Target: a mean nearest-neighbour distance of 2.5878 Å, within 0.0400 Å, among 14 crystals of three elements. Calculations are PBE in VASP, one candidate per run.

The table below gives the mean atomic mass of each candidate, which I already had.

```
candidate                   mean atomic mass (u)
Al4AsP3 (Cm)                               34.47
TaNbCo4 (P-6m2)                            84.93
Ga2NiSe4 (I-42m)                           73.43
GeSn3O8 (P3m1)                             46.40
AlNi6Bi (Pmm2)                             73.52
Zn3Ni3Sn2 (Pmm2)                           76.20
HfCuN2 (P3m1)                              67.51
Cd2SeS (P3m1)                              83.96
Si3GeO8 (P321)                             23.74
TlHgCl3 (cubic perovskite)                102.26
LiNbO3 (P4mm)                              29.57
Y3Ga2N5 (R-3m)                             47.62
BaB2C6 (Amm2)                              25.67
TiPtSi2 (Pmc2_1)                           74.78
```

For crystals of three elements, earlier results suggest that when the mean atomic mass is higher, the mean nearest-neighbour distance is mostly larger as well. That guides my next pick.

Candidate 1 is Ga2NiSe4. Result: 2.3994 Å. The result is below the target, so I picked Cd2SeS, with a higher mean atomic mass of 83.96 u. Result: 2.6001 Å. Good enough: this crystal meets the target, and it took two runs.